# A search among crystals of three elements for a chosen effective hole mass

My question here is which of 10 crystals of three elements reaches an effective hole mass of 1.13 mₑ, with a tolerance of 0.04 mₑ. I answered it by calculating candidates one after another with LDA in FLEUR. The atomic positions and cell shapes are those obtained by an earlier relaxation with rVV10. For each candidate I already have the minimum direct gap from previous calculations, which the following table lists.

| candidate | structure | minimum direct gap (eV) |
|---|---|---|
| CdSnO2 | P4/nmm | 1.38 |
| Sc4GeTe7 | P-3m1 | 0.99 |
| GeBi2Te4 | R-3m | 0.49 |
| Sc2Ge2Te5 | P-3m1 | 0.85 |
| Ge2As2Te5 | P-3m1 | 0.40 |
| SnPb2I6 | P-3m1 | 1.78 |
| GePbO2 | P4/nmm | 1.58 |
| MoTeSe | P6_3mc | 1.13 |
| Sc2Ge2Se5 | P-3m1 | 0.75 |
| SiGeP2 | P3m1 | 1.17 |

For crystals of three elements, previous results indicate that the effective hole mass is mostly larger when the minimum direct gap is larger. This tells me which candidate to take next. The search starts with Ge2As2Te5. Its effective hole mass is 0.12 mₑ. Too low. The next choice is therefore GePbO2, with a larger minimum direct gap of 1.58 eV. Its result is 1.09 mₑ. That matches the target of 1.13 mₑ, and the search among the crystals is complete.